For TiCo6Ge6 (P6/mmm), the question was at which share of Ge replaced by Si its Young's modulus would equal 281.90 GPa, within 3.00 GPa. It was answered with PET-OMat-S calculations run in UPET 0.3.1. The settings open to the runs were limited to 33.3, 50, 83.3 and 100 %.

A first run was made at 83.3 %, giving 311.82 GPa. The value was above the target. With only one run the direction was unknown, so a second run followed at 50 %, giving 280.61 GPa. With 280.61 GPa at 50 %, the target was met and the search stopped after two runs. An interpolation between the results placed exactly 281.90 GPa at about 51.4 %.